The question is at which biaxial strain in the (100) plane the mean nearest-neighbour distance of WMoS4 (Cm) reaches 2.3933 Å, within 0.0010 Å. Calculations with PBE+D3(BJ) in VASP answer it. The calculations cover only the settings -3.6, -2.4, -1.2 and 0 %.

The search starts at 0 %. This gives 2.4010 Å. The next run uses −2.4 % and gives 2.3868 Å. This choice follows from the last result, which was too high, and from the fact that stretching a crystal usually moves its atoms apart.

A straight line through the last two runs reaches the target at about −1.3 %. The nearest setting available is −1.2 %. It gives 2.3936 Å. With this, the target is reached. Three runs were needed in total.